At which biaxial strain in the (001) plane does the minimum direct gap of YSc2In2N5 (Imm2) reach 1.34 eV, within 0.01 eV? Calculations with r2SCAN in the unnamed code answer this. Only the settings -2, -1, 0, +1 and +2 % are available for a run, and the search stays within them.

The search begins at 0 %, which gives 1.41 eV. The result lies above the target, and one run leaves the direction open. We therefore calculate at +2 % and find 1.52 eV. Drawing a straight line through the last two results, we expect the target at about -1.3 %. The closest setting we can use is -1 %, which yields 1.34 eV. The result falls within the tolerance, which completes the search.